Which of 15 crystals that contain silicon has an elastic constant C13 of 69.30 GPa, within 5.00 GPa? The elastic constant C13 is calculated with PET-OMat-S in UPET, one candidate at a time. Each candidate's formation energy is available from earlier work, summarised here:

```json
[
  {"candidate": "ZrHfCu2Si4", "structure": "P4mm", "formation energy (eV/atom)": -0.49},
  {"candidate": "SiC", "structure": "R-3m", "formation energy (eV/atom)": 0.04},
  {"candidate": "Si3Ge4Pb", "structure": "P3m1", "formation energy (eV/atom)": 0.15},
  {"candidate": "Ba2Pd4Si3P", "structure": "P4mm", "formation energy (eV/atom)": -0.67},
  {"candidate": "PdPtSi", "structure": "P-62m", "formation energy (eV/atom)": -0.72},
  {"candidate": "CeDyFe2Si2", "structure": "P4mm", "formation energy (eV/atom)": -0.62},
  {"candidate": "Ni3Pd3Si2Ge", "structure": "P-6", "formation energy (eV/atom)": -0.57},
  {"candidate": "AlFe6Si", "structure": "R-3m", "formation energy (eV/atom)": -0.25},
  {"candidate": "Ta2Si3C5", "structure": "R3m", "formation energy (eV/atom)": -0.05},
  {"candidate": "NbMoSi", "structure": "P-62m", "formation energy (eV/atom)": -0.53},
  {"candidate": "Si2GeSn2Pb", "structure": "P3m1", "formation energy (eV/atom)": 0.21},
  {"candidate": "CoPdSi4", "structure": "P4/mmm", "formation energy (eV/atom)": -0.35},
  {"candidate": "ZrFePdSi2", "structure": "I-4m2", "formation energy (eV/atom)": -0.68},
  {"candidate": "HfSi2C3", "structure": "P3m1", "formation energy (eV/atom)": -0.07},
  {"candidate": "Co3Ni2Si10", "structure": "I4/mmm", "formation energy (eV/atom)": -0.44}
]
```

Among crystals that contain silicon, a higher formation energy has mostly gone with a lower elastic constant C13 in earlier results. That is used here to pick candidates.

1. The search opens with SiC, and the result is -81.38 GPa.
2. Below target. Next is PdPtSi, chosen for its lower formation energy (-0.72 eV/atom), and it gives 153.20 GPa.
3. A linear estimate from the last two results points to a formation energy of about -0.45 eV/atom. The closest remaining candidate is Co3Ni2Si10 (-0.44 eV/atom), which gives 129.49 GPa.
4. That is too high, so a crystal with a higher formation energy is next: HfSi2C3, whose formation energy is -0.07 eV/atom. It gives 72.33 GPa.

With 72.33 GPa, the crystal HfSi2C3 meets the target. That took four runs in total.